# Choosing among crystals of space group P6_3mc by elastic constant C33

The task is to find, among 12 crystals of space group P6_3mc, one with an elastic constant C33 of 88.4 GPa within 10.0 GPa. Candidates are calculated one after another using SevenNet-0 in SevenNet. The following table gives the mean nearest-neighbour distance for each candidate, as found in earlier calculations.

\begin{tabular}{lr}
\hline
candidate & mean nearest-neighbour distance (Å) \\
\hline
CaIn2AsP & 2.753 \\
WSiC2 & 1.918 \\
NbSiC2 & 1.934 \\
ErNbInC & 2.476 \\
Y2AlN3 & 2.094 \\
MgAuSn & 2.802 \\
CaGaAsO & 2.141 \\
LaNbInC & 2.527 \\
TiNbInC & 2.374 \\
AlGa2N3 & 1.933 \\
AlIn2N3 & 2.040 \\
Sc2SeSO & 2.401 \\
\hline
\end{tabular}

Among crystals of space group P6_3mc, a larger mean nearest-neighbour distance has mostly gone with a lower elastic constant C33 in earlier results. This helps us decide which candidate to try.

The search begins with AlIn2N3, for which the result is 268.2 GPa. This is too high, so the next candidate should have a larger mean nearest-neighbour distance: LaNbInC, with 2.527 Å. It gives 175.0 GPa. The result is above the target, so we move to a crystal with a larger mean nearest-neighbour distance. We choose MgAuSn (2.802 Å), which gives 61.0 GPa. A linear estimate from the last two results suggests a mean nearest-neighbour distance of about 2.736 Å. Among those left, CaIn2AsP is nearest, with 2.753 Å. Its result is 82.7 GPa. This crystal meets the requirement, so no further candidates need to be checked.